Calculations with PBEsol (VASP 6.6.1) are used to find the biaxial strain in the (001) plane that brings the mean nearest-neighbour distance of Mg2HgTe2Se (I-4m2) to 2.708 Å, within 0.001 Å. Calculations are available only at the following settings: 0, +1.2, +2.4 and +3.6 %.

The search starts at 0 %, giving 2.697 Å.

The result so far is too low. Given that stretching a crystal usually moves its atoms apart, +1.2 % is chosen next and yields 2.703 Å.

A straight line through the last two runs reaches the target at about +2.2 %. The nearest available setting, +2.4 %, gives 2.708 Å.

As this is within tolerance of the target value, no further runs are needed.